**Search over pressure for a target lattice parameter c of HfNb4N5 (Immm)**

Which pressure gives HfNb4N5 (Immm) a lattice parameter c of 15.749 Å, within 0.020 Å? Runs with CHGNet 0.3.0 in the chgnet package settle it. You can run the calculation at 0, 5, 10 and 15 GPa, but at no other setting.

Starting point: 5 GPa, giving 15.932 Å. So far the result is too high, and pressure usually shortens the lattice parameters. The search therefore moves to 15 GPa and obtains 15.746 Å. That meets the target 15.749 Å within the tolerance. Search complete after two runs. Interpolation between runs puts the exact value of 15.749 Å at about 14.84 GPa.